**Finding a target maximum zone-centre phonon frequency without LO shift in crystals that contain aluminium**

Goal: among 11 crystals that contain aluminium, find one whose maximum zone-centre phonon frequency without LO shift is 410.7 cm⁻¹ within 20.0 cm⁻¹. Calculations use SevenNet-0+D3(BJ) in SevenNet, one crystal at a time. For each candidate, the volume per atom is known from earlier calculations:

```
candidate	structure	volume per atom (Å³)
SrLi3AlTe4	P-43m	30.3
AlGaInN3	Cc	12.3
LaScAl2O6	P2_1/c	12.2
AlGaInP3	Cm	21.8
Ga3AlN4	P3m1	11.2
Al5Sb4As	Imm2	27.7
AlGa3Sb2As2	P3m1	25.5
AlSe	C2/m	25.0
AlGa3In2P6	P3m1	21.9
YAlInN3	I4mm	12.1
La2TaAlO7	Cmmm	14.1
```

We use a trend from earlier results for crystals that contain aluminium: where the volume per atom is larger, the maximum zone-centre phonon frequency without LO shift is mostly lower.

First candidate: La2TaAlO7, with 750.9 cm⁻¹.

This is too high, so we pick a crystal with a larger volume per atom: AlGa3Sb2As2, at 25.5 Å³. It gives 291.0 cm⁻¹.

From the last two results, a straight line gives about 22.5 Å³ for the volume per atom. We take AlGa3In2P6 (21.9 Å³) and get 400.2 cm⁻¹.

That is the crystal we were after. The search ends.